## Finding a crystal with a wanted band gap among crystals that contain gallium

Using PBEsol in VASP 6.6.1, we will calculate the band gap of 17 crystals that contain gallium one by one until we find one at 0.41 eV, allowing a deviation of 0.08 eV. Since the formation energy of each candidate was calculated earlier, we can list it right away:

| candidate | formation energy (eV/atom) |
|---|---|
| Al2GaIn2Sb5 (C2) | −0.10 |
| GaIn3S6 (P1) | −0.57 |
| AlGa9In2N12 (P31m) | −0.57 |
| ScAl2Ga5O12 (R3) | −2.44 |
| Ta3ZnGa (Cmmm) | −0.14 |
| AlGaHgTe4 (I-4) | −0.30 |
| NaLiGa2Se4 (C222_1) | −0.81 |
| ScGaCu2O4 (P312) | −1.89 |
| Sc3GaN4 (Fmmm) | −1.56 |
| AlGa3InAs4P (Cm) | −0.32 |
| MgGaCd (I-4m2) | 0.15 |
| GaPb2 (I4/mmm) | 0.05 |
| ZnGaSb (half-Heusler) | 0.18 |
| LaY2GaO6 (P3m1) | −3.00 |
| YGaIn2N4 (Pm) | −0.52 |
| SmGa3Pt (I-4m2) | −0.69 |
| Al4Ga3As2P5 (R3m) | −0.47 |

Earlier results for crystals that contain gallium show that those with a higher formation energy mostly have a smaller band gap. We can use this to guide the choice.

1. We begin with MgGaCd. Its calculated band gap is 0.00 eV.
2. That falls short, so the next candidate is AlGaHgTe4, with a lower formation energy of −0.30 eV/atom. Its result is 1.10 eV.
3. Using a straight line through the two latest results, the estimate is a formation energy of about −0.02 eV/atom. Of the candidates left, GaPb2 (0.05 eV/atom) is closest, and its result is 0.00 eV.
4. From the last two results, a linear estimate points to a formation energy of roughly −0.08 eV/atom. We try Al2GaIn2Sb5, whose formation energy of −0.10 eV/atom is nearest, and obtain 0.43 eV.

This crystal matches the target, which ends the search after four runs.